For LiCuBrCl (P3m1), the task is to locate the thickness of a film with (11-20) faces that gives an electron affinity of 2.361 eV, with a tolerance of 0.010 eV. The runs are done with HSE06 in VASP. The crystal structures used here had been relaxed beforehand with PBEsol. It is worth keeping in mind that the runs are limited to a fixed set of settings, namely 3.9, 5.8, 7.8 and 9.7 Å.

The first run, at 3.9 Å, gives 2.175 eV. Since the first run, made at the end of the range, gave a value that was too low, every setting that could raise it lies on the same side. We take 7.8 Å next and find 2.392 eV. The target thus lies between the results at 3.9 Å and 7.8 Å, so the next run is at 5.8 Å, between the two. It gives 2.358 eV. This is within the tolerance of the target, so the search ends here.